**Searching elemental crystals for a target elastic constant C12**

Among 14 elemental crystals, which one has an elastic constant C12 of 150.02 GPa, to within 7.00 GPa? Each candidate is calculated in turn with PW91, using GPAW 26.7.0.

From previous calculations we already know the volume per atom of each candidate. These values are collected in the following table.

| candidate | volume per atom (Å³) |
|---|---|
| Ag (bcc) | 17.92 |
| Mo (bcc) | 15.78 |
| Ti (fcc) | 17.26 |
| Ta (bcc) | 18.25 |
| Nb (bcc) | 18.00 |
| Ge (diamond) | 23.92 |
| Ir (fcc) | 14.50 |
| Te (P3_221) | 34.66 |
| Ag (fcc) | 17.80 |
| Sn (diamond) | 36.41 |
| Si (diamond) | 20.47 |
| Li (bcc) | 20.42 |
| Au (fcc) | 18.22 |
| Rh (fcc) | 14.18 |

In earlier results for elemental crystals, crystals with a larger volume per atom have usually had a lower elastic constant C12. The search makes use of this trend.

The first candidate is Ti, whose elastic constant C12 comes out at 98.90 GPa. Since the value is too low, we try Rh, whose volume per atom is smaller at 14.18 Å³. The result is 178.79 GPa. From a straight line through the two most recent results, we need a volume per atom of about 15.29 Å³. Mo, with 15.78 Å³, is the closest of the remaining candidates and gives 159.87 GPa. Over three runs, no crystal matched. Taking the results and the search rule together, the volume per atom of the crystal sought ought to lie between 15.78 Å³ and 17.26 Å³. No candidate left untried has a value in that range, so the search ends here. The best result was 159.87 GPa, for Mo.